## Picking, from crystals that contain sulfur, a crystal with a chosen minimum direct gap

Among 8 crystals that contain sulfur, we search for one with a minimum direct gap of 0.37 eV within 0.06 eV, calculating each candidate separately with vdW-DF2 in SIESTA. Structural relaxation was not part of these runs: it had been done before with PBEsol. The table gives the known mean atomic mass of the candidates.

| candidate | mean atomic mass (u) |
|---|---|
| Mg3HgTe3S (Pmm2) | 86.05 |
| CaCdS2O8 (Amm2) | 28.72 |
| Pb2SeS (Pmm2) | 131.36 |
| ZnCu2GeS4 (I-42m) | 49.17 |
| Ga2TeS2 (I4_1md) | 66.23 |
| CaLa2S4 (I-42d) | 63.73 |
| Rb4GeS4 (P-43m) | 60.30 |
| Sb2TeS2 (I4_1md) | 87.05 |

Earlier results for crystals that contain sulfur show that those with a higher mean atomic mass mostly have a smaller minimum direct gap. This guides the choice of the next candidate.

A first calculation on Ga2TeS2 returns 2.06 eV. To bring the value down, Pb2SeS is calculated (mean atomic mass 131.36 u, higher): 0.41 eV. Here we have found the crystal in question, and no further run is needed.